### Locating the biaxial strain in the (001) plane at which Hf3WO8 (Cmmm) reaches a set volume per atom

We search for the biaxial strain in the (001) plane that brings the volume per atom of Hf3WO8 (Cmmm) to 12.31 Å³, allowing 0.01 Å³, using PBE in VASP 6.6.1. The setting can take the values -1.5, -1, -0.5 and 0 %, and runs at intermediate settings are not possible.

A first run at 0 % yields 12.45 Å³.

So far the result is too high. It is known that stretching a crystal usually gives it more volume. This points to -1 % as the next setting, which yields 12.31 Å³.

That meets the target of 12.31 Å³ within the tolerance. The search ends after two runs.